# Screening crystals that contain germanium by minimum direct gap

The task was to find, among 13 crystals that contain germanium, one whose minimum direct gap was 0.579 eV within 0.020 eV. Candidates were calculated one at a time with rVV10 in Quantum ESPRESSO. The structures had been relaxed beforehand with rev-vdW-DF2. The mean atomic mass was already known for each candidate and is listed below.

| candidate | structure | mean atomic mass (u) |
|---|---|---|
| Ge3SnSe4 | Pm | 81.56 |
| GeSb2Te3Se | R3m | 111.13 |
| Ge2BiAsTe5 | P3m1 | 118.57 |
| Ge2BiSbSe5 | P3m1 | 96.76 |
| Ge2BiSbTe5 | P3m1 | 123.78 |
| Ge8Te3Se4S | Pm | 81.99 |
| Y2GeSb2Te7 | P3m1 | 115.60 |
| GeSe | R3m | 75.80 |
| Ge3SnS4 | Pm | 58.10 |
| GeSnTeSe | Pmc2_1 | 99.48 |
| GeBi2Sb2Te7 | P3m1 | 135.61 |
| Ge2BiSbS5 | P3m1 | 70.70 |
| ScGe2SbTe5 | P3m1 | 105.55 |

We relied on a trend seen earlier for crystals that contain germanium, where those with a higher mean atomic mass mostly had a smaller minimum direct gap.

1. First, GeSb2Te3Se was calculated and gave 0.426 eV.
2. To bring the value up, we picked GeSnTeSe, with a lower mean atomic mass of 99.48 u, and obtained 0.586 eV.

With this result the crystal was identified, and the search was complete.